The aim is to determine the biaxial strain in the plane normal to [001] at which the shortest interatomic distance of C (graphite) reaches 1.469 Å to within 0.006 Å. The question is addressed through calculations with PBEsol in the unnamed plane-wave code. Runs were possible at -3.41, 0, +3.73 and +4.9 % only, and the discussion below is confined to these settings.

Beginning at 0 %, the first run returns 1.419 Å. At +3.73 %, the calculation gives 1.472 Å. This setting was selected because the preceding value was too low and because stretching a crystal usually moves its atoms apart. The result agrees with the target of 1.469 Å to within the tolerance, so no further runs are required. Interpolation between the calculated points indicates that exactly 1.469 Å would correspond to a setting of about +3.52 %.